The candidates are 10 crystals of three elements, and the target is a minimum direct gap of 0.92 eV, within 0.05 eV. Calculations with vdW-DF in SIESTA treat them one at a time. All structures were first relaxed with PBE+D3(BJ) and then used for these calculations.

Each candidate comes with a known mean atomic mass, listed here.

| candidate | structure | mean atomic mass (u) |
|---|---|---|
| SnPbAs2 | R3m | 118.94 |
| HgSiO3 | C2/m | 55.33 |
| MoSeS | Cm | 68.99 |
| SnSeS | Cm | 76.58 |
| MoSeS | P-6m2 | 68.99 |
| Mo2TeS3 | Cm | 69.28 |
| Al4PN3 | P-6m2 | 22.62 |
| AlB6N7 | Fmm2 | 13.56 |
| GaInS2 | R3m | 62.17 |
| GaInTe2 | P-6m2 | 109.94 |

The choice is guided by earlier results for crystals of three elements: in these, a higher mean atomic mass mostly comes with a smaller minimum direct gap. For GaInS2, the first candidate, the result is 1.08 eV. The next candidate, MoSeS (Cm), has a higher mean atomic mass of 68.99 u, chosen because the last result was too high. Its result is 1.42 eV. MoSeS (Cm) does not follow the rule of thumb, since its result lies further from the target. Factors besides the mean atomic mass play a part, and the search continues. The next candidate, SnSeS, has a higher mean atomic mass of 76.58 u, chosen because the last result was too high. Its result is 0.92 eV. The search therefore ends here, with this crystal as the one sought.